Problem: find the biaxial strain in the (001) plane for which the strain normal to the plane of Hf2Br3Cl3 (Cm) equals 0.56 % within a tolerance of 0.10 %. Calculations use PBE+D3(BJ) in VASP. Consider only -2, -1, +1 and +2 %, since runs at any other setting are not possible here.

A first calculation at -2 % gives 1.04 %.

The value so far is too high. Since a crystal that is stretched in a plane usually gets thinner across it, the next setting is -1 %. It gives 0.51 %. The result is within the tolerance of the target value, so no further run is needed. The search took two runs.